Search over pressure for a target band gap in Rb2KNb3O9 (P3m1)

The following runs, performed with revPBE0 in the unnamed plane-wave code, seek the pressure that brings the band gap of Rb2KNb3O9 (P3m1) to 4.474 eV, with a tolerance of 0.030 eV. All structures used here were previously relaxed with HSE06. Calculations are available only at the following settings: 0, 3, 6 and 12 GPa.

The first run, at 0 GPa, gives 4.864 eV. At the extreme setting used first, the value was too high. This leaves only the settings on one side to be tried. The run at 6 GPa gives 4.488 eV. This is close enough to the target of 4.474 eV to satisfy the tolerance. The search therefore ends, having required two runs.